Here is our question. At which share of Sb replaced by As does the lattice parameter b of AlGa2InSb4 (Pm) reach 4.1415 Å, within 0.0200 Å? We answer it with PET-MAD-S 1.6 calculations in UPET. Keep in mind that only a few settings are available. They are 0, 25, 50, 75 and 100 %.

The first run is at 50 %. It gives 4.2046 Å. This value is too high. One run does not tell us which way to go. So we make a second run at 0 %, which gives 4.4001 Å. Let us use a straight line through the last two results. It suggests about 66 %. The closest setting we can run is 75 %. The result there is 4.1486 Å. This value lies within the tolerance. The search ends after three runs.